Task: among 14 crystals of space group F-43m, find one with a band gap of 3.148 eV (tolerance 0.200 eV). Method: optB88-vdW, in SIESTA, one candidate per run. For each candidate, the mean nearest-neighbour distance is already available from earlier calculations:

\begin{tabular}{lr}
\hline
candidate & mean nearest-neighbour distance (Å) \\
\hline
ZnGa4CdO8 & 2.0320 \\
TiSiO4 & 1.6691 \\
NiAgAu2 & 2.7572 \\
LiLu4InS8 & 2.5538 \\
MgCuPdSn & 2.8012 \\
MgAgPdSn & 2.8861 \\
BaCdFeH6 & 1.8298 \\
LiMgAgSn & 2.9261 \\
BaNaZrTaO6 & 2.1957 \\
LaScIr4 & 2.8302 \\
Zn2SeS & 2.3837 \\
BaMgFeH6 & 1.8304 \\
Na4WMoO8 & 1.9704 \\
YScIr4 & 2.7977 \\
\hline
\end{tabular}

In earlier results for crystals of space group F-43m, the band gap is mostly smaller where the mean nearest-neighbour distance is larger. This is used to select among the candidates.

First, MgCuPdSn. Result: 0.000 eV. Too low. Next candidate, smaller in mean nearest-neighbour distance: BaMgFeH6 (1.8304 Å), with 1.463 eV. Below the target, so the choice moves to a smaller mean nearest-neighbour distance. TiSiO4 (1.6691 Å) gives 4.040 eV. Linear estimate from the last two results: mean nearest-neighbour distance about 1.7249 Å. Closest remaining candidate: BaCdFeH6, at 1.8298 Å. Result: 1.506 eV. No crystal found. The mean nearest-neighbour distance sought lies between 1.6691 Å and 1.8298 Å, as follows from the results so far and the rule guiding the search. None of the remaining untried candidates has a mean nearest-neighbour distance there. Closest value: 4.040 eV, for TiSiO4.